Goal: among 9 crystals that contain indium, a crystal with a band gap of 1.986 eV (within 0.060 eV). Each candidate was run singly with PBE0@PBE in GPAW 26.7.0. The crystal structures had been relaxed with PBEsol before these calculations. Candidates, with their mean atomic mass already known:

| candidate | mean atomic mass (u) |
|---|---|
| Al4GaInN6 (P3m1) | 31.38 |
| AlGaIn2S6 (P1) | 51.87 |
| AlInP2 (P-4m2) | 50.94 |
| AlGaIn2Sb4 (P-4m2) | 101.67 |
| AlIn4As3P2 (C2) | 77.30 |
| Al2InBN4 (Cm) | 29.45 |
| GaIn2P3 (P3m1) | 65.38 |
| AlIn3As2P2 (Cm) | 72.90 |
| In2AgF3 (P-3m1) | 65.75 |

Guide for the choice: in earlier results for crystals that contain indium, those with a higher mean atomic mass mostly had a smaller band gap.

The first crystal calculated was AlGaIn2Sb4, with a result of 1.423 eV.

Below target, so the search went to AlIn4As3P2, whose mean atomic mass of 77.30 u is lower. Result: 1.797 eV.

A straight line through the last two results put the target at a mean atomic mass of about 64.98 u. Of those left, GaIn2P3 came nearest (65.38 u) and gave 2.011 eV.

The value fell within the tolerance, so the search ended with this crystal.